### Finding the share of P replaced by As that gives PH4F (P6_3mc) the wanted volume per atom

The question is simple to state: what share of P replaced by As gives PH4F (P6_3mc) a volume per atom of 24.401 Å³, to within 0.100 Å³? Calculations with PBE+D3(BJ) in the unnamed code provide the answer. The settings at which I am able to carry out runs are 0, 25, 50, 75 and 100 %.

My first run is at 75 %. The result is 24.765 Å³. The value is too high. With only one run I cannot tell in which direction to move, so I try 100 % next and obtain 25.468 Å³.

That moved the value away from the target, so I turn around and go to 50 %, which gives 24.064 Å³. The search ends without a match. 50 % and 75 % are neighbouring settings whose results bracket 24.401 Å³, yet both miss the tolerance. I report 50 % as the closest, at 24.064 Å³, and a linear interpolation puts the target near 62 %.